The aim is the thickness of a film with (110) faces that brings the mean nearest-neighbour distance of Ni (fcc) to 2.3655 Å within 0.0040 Å. The calculations use PBEsol in GPAW 26.7.0. Calculations are available only at 3.7, 7.3, 11 and 14.7 Å.

Starting at 14.7 Å, we obtain 2.4103 Å. At the extreme setting the first result was too high, which leaves settings on one side only. The next run, at 11 Å, gave 2.3975 Å. The direction was correct but the step too small. The run at 7.3 Å, beyond the last one, yields 2.3675 Å. The result meets the target of 2.3655 Å within the tolerance, ending the search after three runs.